Problem: at which biaxial strain in the (0001) plane does the in-plane stress of ZrHfMo4N6 (R3) reach 8.98 GPa, within 0.90 GPa? I answer this with PBE calculations in VASP 6.6.1. For the calculations, I am limited to -1.6, -0.8, +0.8 and +1.6 %.

I start at +0.8 %, which gives 4.57 GPa.
So far the value is too low. From physics, more stretching needs more tensile stress. I therefore continue with +1.6 %, and the result is 8.76 GPa.
I am now within the tolerance of the target and stop after two runs.